In this example we search for a value of the biaxial strain in the (001) plane. At that value, the in-plane stress of Zr3HfN4 (P4/mmm) should be 6.0 GPa, give or take 1.0 GPa. We use PBE in VASP for every run. Keep in mind that only a few settings are available. They are -2.4, -1.2, +1.2 and +2.4 %.

First we try -2.4 %. We obtain -16.4 GPa. The current value is too low. Here the physics helps, since more stretching needs more tensile stress. The next setting is therefore -1.2 %. It gives -7.6 GPa. From the last two runs, a linear estimate gives about +0.7 %. The nearest available setting is +1.2 %. It yields 6.4 GPa. The result is close enough to the target of 6.0 GPa. We can stop the search now.

The table below lists every run described above, in the order in which it was made.

```json
[
  {"strain (%)": -2.4, "in-plane stress (GPa)": -16.4},
  {"strain (%)": -1.2, "in-plane stress (GPa)": -7.6},
  {"strain (%)": 1.2, "in-plane stress (GPa)": 6.4}
]
```